### Selecting among crystals of space group I-4 by effective hole mass

Among 11 crystals of space group I-4, the one with an effective hole mass of 0.77 mₑ, within 0.04 mₑ, was sought by calculating one candidate after another with PBEsol in the unnamed plane-wave code. The table below lists the minimum direct gap of each candidate, as known from earlier calculations.

| candidate | minimum direct gap (eV) |
|---|---|
| Ca2SiGeN4 | 3.664 |
| Ba2SiGeN4 | 2.574 |
| ZnAlGaSe4 | 1.893 |
| LuYV2O8 | 2.658 |
| Al4GaAs5 | 1.610 |
| MgZn4O5 | 1.117 |
| AlIn2BN4 | 1.489 |
| Sr2SiGeN4 | 3.500 |
| ZnCdSi2As4 | 0.833 |
| MgBeSi2As4 | 1.050 |
| BeCdSi2As4 | 1.157 |

The choice of candidates was guided by a trend seen earlier for crystals of space group I-4: where the minimum direct gap is larger, the effective hole mass is mostly larger as well.

1. Starting with Al4GaAs5, the calculation yields 0.21 mₑ.
2. Being too low, the result leads to Ba2SiGeN4, a candidate with a larger minimum direct gap of 2.574 eV. Its calculation gives 1.04 mₑ.
3. Being too high, the result leads to ZnAlGaSe4, a candidate with a smaller minimum direct gap of 1.893 eV. Its calculation gives 0.33 mₑ.

After three runs, the search closes without finding the crystal. The rule that guided it, applied to the values obtained, calls for a minimum direct gap from 1.893 eV to 2.574 eV, but no remaining candidate has a minimum direct gap in that range. The closest value came from Ba2SiGeN4, which gave 1.04 mₑ.